A maximum zone-centre phonon frequency without LO shift of 448.7 cm⁻¹, to within 20.0 cm⁻¹, is sought among 10 crystals of space group P-42m. One candidate at a time is calculated with MACE-MPA-0 in MACE 0.3.16.

Earlier calculations have given the bulk modulus for every candidate. These values are collected below.

| candidate | bulk modulus (GPa) |
|---|---|
| AlGaIn2Sb4 | 45.8 |
| Si14GeC | 75.1 |
| ScAl2GaN4 | 173.9 |
| CaBe6CdS8 | 71.3 |
| Si6SnC | 73.9 |
| Si6SnPb | 64.8 |
| CaCdHg6S8 | 46.5 |
| AlIn6BN8 | 132.5 |
| ScIn6BN8 | 120.1 |
| AlGaB2N4 | 229.5 |

For crystals of space group P-42m, a higher maximum zone-centre phonon frequency without LO shift has mostly been found together with a higher bulk modulus in earlier results, and candidates are chosen on this basis.

Starting with ScAl2GaN4, the result is 692.0 cm⁻¹. The value exceeds the target. Next, ScIn6BN8 is chosen for its lower bulk modulus (120.1 GPa), and 696.1 cm⁻¹ is obtained. For ScIn6BN8, the rule of thumb fails, as the result departs from the target. Other factors besides the bulk modulus must play a part, and the search proceeds. Since the result is too high, a lower bulk modulus is required. The candidate AlGaIn2Sb4 (45.8 GPa) gives 280.8 cm⁻¹. A straight line through the last two results puts the target at a bulk modulus of about 75.8 GPa. Of the remaining candidates, Si14GeC comes nearest (75.1 GPa) and gives 452.0 cm⁻¹. The target, 448.7 cm⁻¹, is met by this crystal, which is therefore the one sought.